This part records a search among 11 crystals of space group R-3m that contain oxygen for a minimum direct gap of 1.161 eV, within 0.100 eV. Each candidate was calculated on its own with LAK in VASP.

Earlier calculations give the formation energy for all candidates. I list them below.

| candidate | formation energy (eV/atom) |
|---|---|
| LiAlO2 | -3.01 |
| Cs2Al2SO3 | -2.51 |
| Cs2Ga2SO3 | -1.82 |
| LiInO2 | -2.03 |
| BaMgC2O6 | -2.41 |
| CoAgO2 | -1.05 |
| NaCoO2 | -1.73 |
| ZrHfO4 | -3.81 |
| HfTiO4 | -3.47 |
| HfSnO4 | -2.77 |
| BaCdC2O6 | -2.04 |

For crystals of space group R-3m that contain oxygen, the earlier data suggest a pattern: the formation energy and the minimum direct gap mostly move in opposite directions. So when I needed a smaller minimum direct gap, I looked at candidates with a higher formation energy.

First I calculated ZrHfO4 and got 4.182 eV. The result was above the target, so the next run was Cs2Al2SO3, with its higher formation energy of -2.51 eV/atom. It gave 4.411 eV. Cs2Al2SO3 did not follow the rule of thumb: its result moved away from the target. So the formation energy is only part of the picture, and the search continued. To bring the value down, I turned to a crystal with a higher formation energy. That was CoAgO2, at -1.05 eV/atom, which gave 1.218 eV. This crystal is the one I was looking for, so the search ends here.